Which of 8 crystals that contain tellurium reaches a formation energy of −0.47 eV/atom, within 0.01 eV/atom? We answer this with PBEsol in GPAW 26.7.0, calculating one candidate at a time. The mean atomic mass is available in advance for every candidate and appears in the table below.

| candidate | structure | mean atomic mass (u) |
|---|---|---|
| PbBi2Te4 | I-4m2 | 162.22 |
| FeAuTe2 | Cm | 127.00 |
| PtTe | rock salt | 161.34 |
| Mn2AgTe4 | spinel | 104.02 |
| ZnCd7Te4Se2S2 | Pm | 99.04 |
| InTlTe2 | I4/mcm | 143.60 |
| ZrMoTe8 | P422 | 120.80 |
| Na2TeO3 | P-3 | 36.93 |

The search draws on a trend from earlier results: crystals that contain tellurium with a higher mean atomic mass mostly have a higher formation energy.

For PtTe, the first candidate, the calculation yields −0.20 eV/atom. The result exceeds the target. We pick InTlTe2, with a lower mean atomic mass of 143.60 u, and obtain −0.32 eV/atom. A straight line through the last two results puts the target at a mean atomic mass of about 121.42 u. Among the remaining candidates, ZrMoTe8 comes nearest (120.80 u), and it gives −0.37 eV/atom. Since the value is too high, we move to a lower mean atomic mass and calculate ZnCd7Te4Se2S2 (99.04 u), which yields −0.47 eV/atom. This crystal meets the target, and the search ends.